Finding the biaxial strain in the (0001) plane at which ScGaO3 (R3c) attains a chosen in-plane stress

At what biaxial strain in the (0001) plane does ScGaO3 (R3c) reach an in-plane stress of -3.59 GPa, within 0.70 GPa? I addressed this with a series of PBE calculations in VASP 6.6.1. Calculations can be carried out only at the following settings: -2, -1, +1 and +2 %.

The first run, at -2 %, gave -7.78 GPa. Given that more stretching needs more tensile stress, and that the value so far was too low, the appropriate next setting was +1 %. At this setting I found 3.64 GPa. A linear estimate from the last two runs places the target near -0.9 %. I therefore ran at -1 %, the closest setting available, and obtained -3.82 GPa. This is close enough to -3.59 GPa to fall within the tolerance, so no further runs were needed.